A search through crystals that contain indium for a specific bulk modulus

Out of 12 crystals that contain indium, the goal is one with a bulk modulus of 62 GPa, within 5 GPa. Candidates are calculated one after another with PBE in Quantum ESPRESSO. The volume per atom of every candidate is available from previous calculations, listed below.

| candidate | volume per atom (Å³) |
|---|---|
| AlInP2 (R3m) | 23.482 |
| InAgO2 (R-3m) | 15.278 |
| GaIn2N3 (P3m1) | 14.655 |
| AlIn3 (I4/mmm) | 25.024 |
| GaInP2 (P3m1) | 23.594 |
| ScInN2 (C2/m) | 12.250 |
| Y2ScInN4 (C2/m) | 13.486 |
| GaIn2As3 (P3m1) | 27.662 |
| AlGa2In3N6 (P31m) | 13.634 |
| CaIn (CsCl type) | 28.840 |
| AlIn2AsP2 (P3m1) | 25.462 |
| AlGaInSb3 (P3m1) | 32.057 |

A rule of thumb from earlier work on crystals that contain indium: where the volume per atom is larger, the bulk modulus is mostly lower. This guides the choice here. First up is InAgO2, with a bulk modulus of 109 GPa. Too high. A larger volume per atom should help, so AlInP2 is next, with a volume per atom of 23.482 Å³, and it gives 70 GPa. The linear estimate through the last two runs is a volume per atom near 25.165 Å³. The best match left is AlIn3, with 25.024 Å³, giving 40 GPa. A straight line through the last two results puts the target at a volume per atom of about 23.893 Å³. Of the remaining candidates, GaInP2 comes nearest (23.594 Å³), and it gives 64 GPa. So this crystal is the one, found after four runs.